Which share of P replaced by As gives Au2P3 (C2/m) a mean nearest-neighbour distance of 2.4332 Å? A result within 0.0090 Å counts as a hit. Runs are made with PET-OMat-S in UPET 0.3.1. The calculations can be done only at 0, 16.7, 66.7, 83.3 and 100 %.

The first run is at 0 %. It gives 2.2835 Å. The first run used the setting at one end of the range, and its result was too low. Only settings on one side of it are left. The next run uses 66.7 %. It gives 2.3891 Å. The last two runs give a linear estimate of about 95 %. The nearest available setting is 100 %. There we get 2.4715 Å. By a straight line through the last two points, the target lies at about 85 %. We run at 83.3 %, the nearest setting. This gives 2.4310 Å. The result agrees with 2.4332 Å within the tolerance. The search ends after four runs.